Finding the biaxial strain in the (0001) plane that gives Hf2V3N5 (R-3m) the wanted density of states near the Fermi level

Using Quantum ESPRESSO 7.5 with PBEsol, I searched for the biaxial strain in the (0001) plane at which the density of states near the Fermi level of Hf2V3N5 (R-3m) comes to 0.721 states/eV per atom, within 0.004 states/eV per atom. Calculations were possible at -0.8, 0, +0.8 and +1.6 %, and at no other settings.

At 0 % the result is 0.665 states/eV per atom.

The value is below the target, but one run says nothing about the slope. A second run at -0.8 % gives 0.636 states/eV per atom.

Drawing a straight line through the last two results puts the target near +1.54 %. I ran the nearest setting, +1.6 %, and got 0.724 states/eV per atom.

That meets the target of 0.721 states/eV per atom within the tolerance. The search is finished.